# Biaxial strain in the (0001) plane as a control on the volume per atom of ScGa2InO6 (R3)

At which biaxial strain in the (0001) plane would the volume per atom of ScGa2InO6 (R3) come to 10.673 Å³, within 0.010 Å³? We answered this with PET-OMAD-S runs in UPET 0.3.1. Runs were possible only at -1.5, -1, -0.5 and 0 %.

We started at 0 %, which gave 10.822 Å³. So far the value had been too high. As stretching a crystal usually gives it more volume, the search continued at -1 %, where the result was 10.708 Å³. Following a straight line through the previous two runs to about -1.31 %, we ran at the nearest setting, -1.5 %, and obtained 10.649 Å³. The search ended without a match. -1.5 % and -1 % were adjacent settings whose results bracketed 10.673 Å³, yet both fell outside the tolerance. -1.5 % came closest with 10.649 Å³. Linear interpolation put the target at roughly -1.30 %.